Searching crystals that contain germanium for a chosen formation energy

We look for a crystal among 12 crystals that contain germanium whose formation energy is -1.022 eV/atom, within 0.080 eV/atom. The formation energy is calculated with PBE, using CP2K 2026.2, for one candidate after the other.

For every candidate, the mean atomic mass is already known. It is given in the following table.

```
candidate,mean atomic mass (u)
CaZrSi2Ge2 (Imm2),55
Na2HgGeO4 (Pmm2),48
GeSn (R-3m),96
Si3Ge4Sn3 (R3m),73
TiVWGe6 (P2),80
Ge2SnO6 (C222),40
Co4Si3Ge (P2_1),49
GeSn7 (Cm),113
Si2Ge3Pb (P3m1),80
CoPtGe2 (Pmc2_1),100
HfSi2GeO8 (C2/m),36
ZrGe3O8 (P2/c),36
```

For crystals that contain germanium, a higher mean atomic mass has mostly gone together with a higher formation energy in earlier results, and this helps us decide which candidate to try.

1. The search starts with Co4Si3Ge, which gives -0.379 eV/atom.
2. The value lies above the target. We therefore choose a crystal with a lower mean atomic mass, namely HfSi2GeO8 (36 u), which gives -2.431 eV/atom.
3. The linear estimate from the last two results is a mean atomic mass of about 45 u. The closest remaining candidate is Na2HgGeO4, with 48 u, and it yields -1.059 eV/atom.

Since this is close enough to -1.022 eV/atom, we have found the crystal and stop here after three runs.